## Screening crystals that contain oxygen for a target minimum direct gap

Search among 11 crystals that contain oxygen for a minimum direct gap of 3.208 eV, within 0.100 eV. Method: PBE in SIESTA, one candidate per run. The table below lists the formation energy of every candidate, taken from earlier calculations.

```
candidate  structure  formation energy (eV/atom)
KYZr2O6       P4/mmm                       −3.24
K2ZnO2          Immm                       −1.26
LaTa2AlO8         C2                       −2.94
NaCuO2        Cmc2_1                       −0.91
LiBiO3          R-3c                       −1.08
BaSrHf2O6     P4/mmm                       −3.53
ZrSiGeO6          P2                       −2.39
K2TiPbO4       I-4m2                       −1.72
ScTaO4        Cmc2_1                       −3.22
KLaZr2O6        Pmm2                       −3.37
ZrHf2GeO8         P2                       −3.03
```

Among crystals that contain oxygen, a higher formation energy mostly goes with a smaller minimum direct gap, according to earlier results. The search uses this.

First candidate: ZrSiGeO6. Its minimum direct gap is 4.418 eV.

Above target. K2ZnO2, whose formation energy is higher at −1.26 eV/atom, gives 0.647 eV.

From a straight line through the last two points, the target corresponds to a formation energy of about −2.03 eV/atom. K2TiPbO4, at −1.72 eV/atom, comes nearest among those left and yields 0.937 eV.

Outcome: no match. Expected formation energy: −2.39 eV/atom to −1.72 eV/atom, based on results to date and the rule guiding the search. Untried candidates in this interval: none. Closest: ZrSiGeO6, at 4.418 eV. Total: three runs.